**The hunt through single layers that contain oxygen for a given electron affinity**

The goal is a crystal with an electron affinity of 5.117 eV, within 0.200 eV, from a pool of 12 single layers that contain oxygen. Calculations with rev-vdW-DF2, run in VASP 6.6.1, check the candidates one by one. The table shows the band gap for every candidate, taken from earlier calculations.

| candidate | band gap (eV) |
|---|---|
| SnPbCl2O2 | 2.097 |
| WO2 | 1.431 |
| WBr2O2 | 0.664 |
| NiPO3 | 0.894 |
| V2NiO6 | 0.920 |
| MoBr2O2 | 1.083 |
| Tl2O | 0.992 |
| PdSeO3 | 1.052 |
| NbSn2BiO6 | 2.797 |
| NiPtO4 | 0.552 |
| AlHO2 | 3.927 |
| GeSiO3 | 4.240 |

A pattern from earlier results for single layers that contain oxygen helps here: those whose band gap is larger mostly have an electron affinity that is smaller.

For V2NiO6, the first candidate, the result is 5.625 eV. That is too high, so the next candidate should have a larger band gap: WO2, at 1.431 eV. It gives 5.258 eV. This is the crystal the search was looking for, found after two runs.